## A search for formation energy among crystals that contain fluorine

Which of 13 crystals that contain fluorine has a formation energy of -2.0538 eV/atom, within 0.0600 eV/atom? The formation energy is calculated with PBEsol in ABINIT 10.8.3, one candidate at a time.

From previous calculations, the volume per atom of every candidate is known. The table lists them.

```
candidate         structure  volume per atom (Å³)
Na2PbClF6             Fm-3m                  20.6
Rb2AlAuF6             Fm-3m                  15.7
Cs2PbClF6             Fm-3m                  22.4
KMgF3      cubic perovskite                  12.8
Rb2PbClF6             Fm-3m                  21.6
CsCdF3     cubic perovskite                  17.8
YH2F                 P4/mmm                  19.3
NaF               rock salt                  12.4
K2PbClF6              Fm-3m                  21.2
LiF               CsCl type                   8.1
LiYF4                I4_1/a                  11.8
Cs2HgF4              I4/mmm                  22.0
Ca3PF3                Pm-3m                  20.4
```

Among crystals that contain fluorine, a larger volume per atom has mostly gone with a higher formation energy in earlier results. That is used here to pick candidates. For the first candidate, LiYF4, the calculated formation energy is -3.8306 eV/atom. Since the value falls short, we turn to Cs2PbClF6, with a larger volume per atom of 22.4 Å³. The result is -1.9887 eV/atom. Joining the last two results with a straight line suggests a volume per atom near 22.0 Å³. Among those left, Cs2HgF4 is nearest with 22.0 Å³. It comes out at -2.2521 eV/atom. The results so far, together with the search rule, narrow the wanted volume per atom to between 22.0 Å³ and 22.4 Å³. Unfortunately, no candidate left to try falls there, so the search ends here. The closest value we saw was -1.9887 eV/atom, for Cs2PbClF6.